For FeNi3 (Cu3Au type), where does the longitudinal speed of sound hit 6.081 km/s, to within 0.006 km/s, as we vary the share of Ni replaced by Co? We find out with PBE in the unnamed plane-wave code. Now, runs can be done at 0, 33.3, 66.7 and 100 %, but not at any other setting.

We start at 0 %, which gives 6.165 km/s.

The first run lay at the limit of the available settings, and its value is too high. Of the settings left, 66.7 % is taken next. The result is 6.085 km/s. So we have hit the target of 6.081 km/s within the tolerance, and it took two runs in total.